Selecting one of the crystals that contain aluminium by its estimated Vickers hardness

Which of 10 crystals that contain aluminium reaches an estimated Vickers hardness of 3.4 GPa, within 0.3 GPa? To answer this, I computed the estimated Vickers hardness of one candidate at a time with MACE-MPA-0+D3(BJ) in MACE.

The formation energy of every candidate is known from earlier calculations and is given in the following table.

```
candidate   structure  formation energy (eV/atom)
Al2In2Sb3P       Pmm2                       -0.12
GaAlAs2          P3m1                       -0.37
AlGa5As6         C222                       -0.34
AlGa2In3N6         P1                       -0.48
Al3GaSbAs3        R3m                       -0.30
Al4As2PN          I-4                       -0.62
AlGa2N3          Imm2                       -0.93
AlGa3In2N6         Cm                       -0.57
Al5InP6          P3m1                       -0.49
Al3BP2N2        P-4m2                       -0.84
```

The choice of candidates was guided by earlier results for crystals that contain aluminium, in which a higher formation energy was mostly accompanied by a lower estimated Vickers hardness. The search opened with Al3BP2N2, which yielded 10.8 GPa. This is too high, so I turned to a crystal with a higher formation energy: GaAlAs2, whose formation energy is -0.37 eV/atom. It gave 5.0 GPa. A linear estimate from the last two results places the target near a formation energy of -0.24 eV/atom. The nearest remaining candidate is Al3GaSbAs3, with -0.30 eV/atom, which gave 4.7 GPa. With the result too high, I selected Al2In2Sb3P, which has a higher formation energy of -0.12 eV/atom. It yielded 3.3 GPa. This agrees with 3.4 GPa within the tolerance, so no further candidates needed to be examined.